**Selecting a crystal by formation energy among crystals of space group C2**

We seek, among 12 crystals of space group C2, one whose formation energy is -0.556 eV/atom within 0.050 eV/atom, calculating the formation energy of one candidate at a time with LDA in SIESTA 5.4.2. For each candidate, the volume per atom is already available from earlier calculations:

| candidate | volume per atom (Å³) |
|---|---|
| TaNbN2 | 10.5 |
| AgWP2Se6 | 22.8 |
| LiSbTe2 | 27.5 |
| Ga2Cu2TeS3 | 19.9 |
| AlIn3Sb2As2 | 29.3 |
| In2CuAuTe2Se2 | 28.1 |
| HfTiSi3Ge | 14.9 |
| Ga2In8As8PN | 24.9 |
| LiAg3Pt2H4 | 10.7 |
| NiRhAs2Se6 | 21.2 |
| Ta3Nb3PN5 | 11.3 |
| WC3O8 | 8.9 |

Earlier results for crystals of space group C2 show that those with a larger volume per atom mostly have a higher formation energy. This guides the choice among the candidates.

The first candidate is In2CuAuTe2Se2. Its formation energy: -0.163 eV/atom.

Too high, so a crystal with a smaller volume per atom is next: AgWP2Se6, with volume per atom 22.8 Å³. It gives -0.013 eV/atom.

Against the rule of thumb, AgWP2Se6 moved the result away from the target. Volume per atom alone does not decide, and the search goes on. Since the last result is too high, the next candidate has a smaller volume per atom: Ga2Cu2TeS3, at 19.9 Å³, giving -0.525 eV/atom.

The result matches the target -0.556 eV/atom, so this is the crystal looked for. The search stops after three runs.